Biaxial strain in its plane needed to reach a target electron affinity in PbSe (single layer)

We look for the biaxial strain in its plane at which the electron affinity of PbSe (single layer) equals 3.30 eV, allowing a tolerance of 0.01 eV. The answer comes from calculations with PBE in GPAW. The runs were limited to -1.2, 0, +1.2 and +2.4 %, and any answer has to be chosen from among these settings.

We begin at 0 %, where the calculation gives 3.24 eV. Since the result is too low and a single run gives no direction, the next calculation is at -1.2 %. The result is 3.17 eV.

From the last two runs, a linear estimate places the target at roughly +1.0 %. The next run is at +1.2 %, the closest available setting, and yields 3.30 eV. The value is within the tolerance, which completes the search after three runs.

Each run mentioned above appears in the table below, listed in the order of execution.

```
strain (%)  electron affinity (eV)
0                             3.24
-1.2                          3.17
1.2                           3.30
```